**Crystals that contain oxygen: search for a prescribed mean nearest-neighbour distance**

Calculations with PET-MAD-S 1.6 in UPET 0.3.1 are carried out on 17 crystals that contain oxygen, one at a time, to find one with a mean nearest-neighbour distance of 1.760 Å, within 0.010 Å.

Each candidate is listed below together with its mean atomic mass, which is already known.

| candidate | structure | mean atomic mass (u) |
|---|---|---|
| CuScO2 | R-3m | 35.1 |
| CsLaMoO5 | P4/nmm | 56.0 |
| ZrNbGe2O6 | Pmm2 | 42.5 |
| GaBSO2 | Ima2 | 28.9 |
| SiO2 | rutile | 20.0 |
| MgZn2O3 | I-4m2 | 33.8 |
| AlGa3O6 | Cm | 33.2 |
| WMoO6 | Fm-3m | 47.0 |
| HfTi3O8 | Immm | 37.5 |
| CaMoGeO6 | P312 | 33.9 |
| BaSrPb2O6 | Imm2 | 73.5 |
| Cd2Bi2O7 | C2/m | 68.6 |
| Al2WSnO8 | Cm | 40.4 |
| HfSnPb2O6 | R3m | 80.8 |
| IrO2 | rutile | 74.7 |
| Sr2RuO4 | I4/mmm | 48.6 |
| BaSrNiAsO6 | F-43m | 45.5 |

For crystals that contain oxygen, previous results indicate that the mean nearest-neighbour distance is mostly larger where the mean atomic mass is higher. The next candidate is chosen on this basis. The first calculation is carried out for CuScO2 and yields a mean nearest-neighbour distance of 1.896 Å. Since the result exceeds the target, the next candidate should have a lower mean atomic mass. SiO2, at 20.0 u, is selected and yields 1.759 Å. The value agrees with the target of 1.760 Å within the tolerance, so this crystal is the one being looked for.